The task: find the strain along [11-20] under uniaxial stress at which InGaZnO4 (R3m) has a minimum direct gap of 1.70 eV, to within 0.01 eV. We compute with r2SCAN in the unnamed code. Runs are possible at -4.5, -3, -1.5 and 0 %, and at no other setting.

A first run at 0 % returns 1.77 eV. We start at the end of the available settings, and the value comes out too high. The remaining settings all lie on one side, so we take -1.5 % next and find 1.74 eV. Through the last two results, a straight line hits the target near -3.5 %. At -3 %, the nearest setting we can use, we get 1.70 eV. With this run the target 1.70 eV is met within the tolerance. The search is complete after three runs.